# Tuning the mean nearest-neighbour distance of RuAs2 (Pnnm) by thickness of a film with (100) faces

Question: at which thickness of a film with (100) faces does the mean nearest-neighbour distance of RuAs2 (Pnnm) come to 2.4138 Å, within 0.0020 Å? I answer it with PBE calculations in VASP. I have no settings other than 5.5, 8.2, 11 and 13.7 Å to work with.

At 5.5 Å the result is 2.3735 Å.

Since the first run sat at an extreme setting and gave too low a value, only one direction is left to search. The next run used 8.2 Å. It gave 2.4150 Å.

That meets the target of 2.4138 Å, and I end the search.